We search for the biaxial strain in the (001) plane that sets the volume per atom of Al2B3N5 (Cm) to 8.27 Å³ within 0.03 Å³. Each run uses PBE in GPAW. Calculations are available only at -4.5, -3, -1.5 and 0 %.

The first run, at 0 %, gives 8.96 Å³. The current result is too high. It is known that stretching a crystal usually gives it more volume. This points to −3 %, which yields 8.50 Å³. A straight line through the last two runs reaches the target near −4.5 %. The nearest available setting is −4.5 %. It gives 8.27 Å³. This agrees with the target within the tolerance, and the search ends.

The following table records each run in the sequence in which it was carried out.

```
strain (%)  volume per atom (Å³)
0                           8.96
−3                          8.50
−4.5                        8.27
```